CuGeO2 (P4/nmm): the pressure that gives a volume per atom of 12.877 Å³ within 0.060 Å³ is sought. Each run uses PBEsol+U in VASP 6.6.1. We can compute at 0, 2.5, 5 and 7.5 GPa, and at no setting in between.

First run at 0 GPa gives 13.876 Å³.

As pressure lowers the volume per atom, a value that is too high calls for a step toward 5 GPa. That run gives 13.048 Å³.

The step went the right way but too little. At 7.5 GPa the result is 12.757 Å³.

Result of the search: no setting fits. The neighbours 5 GPa and 7.5 GPa bracket 12.877 Å³, but both lie outside the tolerance. Closest is 7.5 GPa with 12.757 Å³. A straight line through both results crosses 12.877 Å³ at roughly 6.5 GPa.